# Density of MoN2 (P6_3/mmc) and the pressure required for a given value

Calculations with r2SCAN in VASP 6.6.1 are carried out at several values of the pressure until the density of MoN2 (P6_3/mmc) lies within 0.02 g/cm³ of 7.46 g/cm³. The settings open to calculation are restricted to 0, 5, 10, 15 and 20 GPa.

Starting at 0 GPa, one obtains 7.24 g/cm³. The search has so far produced a value that is too low. Because pressure raises the density, it proceeds to 10 GPa, where the result is 7.45 g/cm³. That result lies within the tolerance, and the search is complete.